Which of the films that contain gallium has the wanted band gap

We search 10 films that contain gallium for a band gap of 1.998 eV, with a tolerance of 0.090 eV. Candidates are calculated one by one using r2SCAN in VASP 6.6.1.

For each candidate the mean nearest-neighbour distance is already known from previous calculations, as shown below.

```json
[
  {"candidate": "ScGaO3(001)", "crystal structure": "Pnma", "film": "7.5 Å", "mean nearest-neighbour distance (Å)": 1.97},
  {"candidate": "GaIn4As5(11-20)", "crystal structure": "R3m", "film": "4.2 Å", "mean nearest-neighbour distance (Å)": 2.53},
  {"candidate": "Ga2InSbAs2(11-20)", "crystal structure": "P3m1", "film": "4.3 Å", "mean nearest-neighbour distance (Å)": 2.48},
  {"candidate": "AlGa4Sb5(100)", "crystal structure": "Imm2", "film": "6.5 Å", "mean nearest-neighbour distance (Å)": 2.65},
  {"candidate": "Al2Ga3As5(100)", "crystal structure": "I-4m2", "film": "8.0 Å", "mean nearest-neighbour distance (Å)": 2.43},
  {"candidate": "Ga3AlN4(010)", "crystal structure": "Cm", "film": "7.9 Å", "mean nearest-neighbour distance (Å)": 1.87},
  {"candidate": "GaSb(100)", "crystal structure": "I-4m2", "film": "16.3 Å", "mean nearest-neighbour distance (Å)": 2.80},
  {"candidate": "GaIn2Te2Se(11-20)", "crystal structure": "P3m1", "film": "6.3 Å", "mean nearest-neighbour distance (Å)": 2.76},
  {"candidate": "Ga3InAs2P2(010)", "crystal structure": "Cm", "film": "4.0 Å", "mean nearest-neighbour distance (Å)": 2.35},
  {"candidate": "Ga2In3Sb2As3(11-20)", "crystal structure": "R3m", "film": "6.5 Å", "mean nearest-neighbour distance (Å)": 2.59}
]
```

Earlier results for films that contain gallium show that those with a larger mean nearest-neighbour distance mostly have a smaller band gap. This guides the choice of the next candidate.

First we calculate Ga2InSbAs2(11-20): the band gap is 1.672 eV. This is too low, so the next candidate has a smaller mean nearest-neighbour distance: Al2Ga3As5(100), with 2.43 Å. It gives 1.368 eV. Against expectation, Al2Ga3As5(100) moved the result away from the target. The mean nearest-neighbour distance alone does not decide, and the search continues. We need a higher value and therefore a smaller mean nearest-neighbour distance. The next candidate, Ga3InAs2P2(010) (2.35 Å), yields 2.014 eV. This crystal meets the target of 1.998 eV, and the search stops here.